## Adjustment of biaxial strain in the (0001) plane toward a set minimum direct gap for AlGa2As3 (P3m1)

The aim was to find the biaxial strain in the (0001) plane at which the minimum direct gap of AlGa2As3 (P3m1) reached 0.44 eV, within 0.03 eV. Calculations with PBEsol in VASP 6.6.1 were used. Runs were possible only at -1.5, 0, +1.5 and +3 %.

The search started at 0 %, which gave 0.72 eV.

Too high, but one point did not fix the direction. A second run at -1.5 % gave 0.83 eV.

A straight line through the two latest runs gave about +3.8 % for the target, so the next run was at +3 %, the closest available. It gave 0.17 eV.

A linear estimate from the last two runs put the target near +1.2 %. The run at +1.5 %, the closest setting available, gave 0.43 eV.

That met the target of 0.44 eV within the tolerance, which closed the search.